The task: find the biaxial strain in the (10-10) plane at which Ti3Co3SiGe2 (P-6) has a strain normal to the plane of 1.35 %, within 0.10 %. We calculate with PBEsol in GPAW 26.7.0. We treat the settings as a discrete list: -1.5, -0.75, +0.75 and +1.5 %. A run at any value outside this list is not possible.

The first run, at −0.75 %, gives 0.67 %. The value so far is too low. Since a crystal that is stretched in a plane usually gets thinner across it, we move to −1.5 %, which gives 1.38 %. We stop here: −1.5 % gives 1.38 %, close enough to 1.35 %, and the search takes two runs. Interpolating between the runs, we would reach exactly 1.35 % at about −1.468 %.